## Searching crystals of space group Immm for a given longitudinal speed of sound

Among 10 crystals of space group Immm, we seek a longitudinal speed of sound of 3.5 km/s, within 0.2 km/s. Each trial is one MACE-MPA-0 calculation in MACE. The table below lists the mean atomic mass of each candidate, known in advance.

```
candidate,mean atomic mass (u)
YScB4,29.5
WB4,45.4
Fe3Pt2,111.5
Na2TiO3,23.6
ZrTi4N5,35.3
LuTiB4,44.3
GePb2Se2S,112.8
La2TaN3O,73.8
Ti3CN2,30.6
GaIn2N3,56.9
```

Earlier results for crystals of space group Immm show that a higher mean atomic mass mostly goes with a lower longitudinal speed of sound. This guides the choice.

The first candidate is Ti3CN2, with a longitudinal speed of sound of 10.3 km/s. To bring the value down, we choose a higher mean atomic mass. GePb2Se2S has 112.8 u and gives 3.4 km/s. This crystal meets the tolerance and ends the search.